This entry records a search for the biaxial strain in the (001) plane at which SiO2 (rutile) attains a band gap of 5.08 eV to within 0.02 eV, using PBEsol in FLEUR MaX-R8.1. For this question the available runs cover -0.75, 0, +0.75 and +1.5 % only.

The opening run is made at 0 % and comes out at 5.32 eV. The value lies above the target. With only one point it is unclear in which direction to move, so the next run is at -0.75 %. It gives 5.45 eV. By a linear estimate from the last two runs, the target should lie near +1.38 %. Using the closest available setting, +1.5 %, gives 5.08 eV. The result lies within the allowed deviation from the target, so the search ends after three runs.